### The pressure at which CoNi2RuSi8 (R-3m) reaches the wanted lattice parameter a

We looked for the pressure that brings the lattice parameter a of CoNi2RuSi8 (R-3m) to 3.705 Å, with a tolerance of 0.003 Å, using HISS in the unnamed code. The calculations could be done at 0, 3, 6, 9 and 12 GPa only.

We started at 0 GPa and got 3.776 Å. So far the value is too high. We know that pressure usually shortens the lattice parameters, so the next step was 3 GPa, which gave 3.756 Å.

A straight line through the last two runs reaches the target at about 10.6 GPa. The nearest setting we can use is 12 GPa, and it gives 3.706 Å. That lies within the tolerance of the target, so no more runs are needed.